## Looking through crystals of space group P3m1 for a suitable minimum direct gap

Using VASP 6.6.1 with rSCAN, the minimum direct gap is calculated for one candidate at a time, to find which of 11 crystals of space group P3m1 has a value of 1.89 eV, within 0.07 eV. For the relaxation of the crystal structures, PBEsol was used, a different method from the one behind these values.

The following table gives the mean atomic mass of all candidates, which is known beforehand.

| candidate | mean atomic mass (u) |
|---|---|
| ZnHgSeS | 94.3 |
| MgZnTe2 | 86.2 |
| SiGe15 | 69.8 |
| AlGa3P4 | 45.0 |
| AlGa2Sb3 | 88.6 |
| AlIn3P4 | 61.9 |
| Ge2SnSe3 | 83.5 |
| Zn2TeSe | 84.3 |
| AlGa2As3 | 65.2 |
| AlGa2P3 | 43.2 |
| GaAlSb2 | 85.1 |

Earlier results for crystals of space group P3m1 show that those with a higher mean atomic mass mostly have a lower value of the minimum direct gap. This was used to guide the choice of candidates.

The first candidate is Ge2SnSe3, and its minimum direct gap comes out as 0.24 eV. This is too low, so the next candidate has a lower mean atomic mass: AlGa2P3, with 43.2 u. It gives 2.40 eV. This is too high, so the next candidate has a higher mean atomic mass: AlIn3P4, with 61.9 u. It gives 1.58 eV. The value is too low. The next choice is therefore AlGa3P4, which has a lower mean atomic mass of 45.0 u, and its result is 1.89 eV. This result is close enough to the target of 1.89 eV, so the search ends with this crystal after four runs.